This search goes through 8 crystals of space group Pmc2_1 looking for a formation energy of -0.5221 eV/atom within 0.0200 eV/atom. The formation energy of each candidate comes from a separate rev-vdW-DF2 calculation in Quantum ESPRESSO 7.5.

For reference, the candidates and their volumes per atom from earlier calculations are:

```
candidate  volume per atom (Å³)
WMoP2I2                    22.2
SrGeS2                     23.2
Ge2TeSe                    26.0
GeSnSe2                    25.4
GePbS2                     23.3
Sn2SeS                     26.2
ReMoP2I2                   22.1
Ge2SeS                     22.2
```

In earlier results for crystals of space group Pmc2_1, the formation energy was mostly lower where the volume per atom was larger. We use that to pick the next candidate.

To begin, we calculate ReMoP2I2 and obtain -0.0344 eV/atom.

Above target. Going to a larger volume per atom, we calculate GePbS2 (23.3 Å³) and get -0.5215 eV/atom.

That matches -0.5221 eV/atom within the tolerance, so this crystal is the one, found after two runs.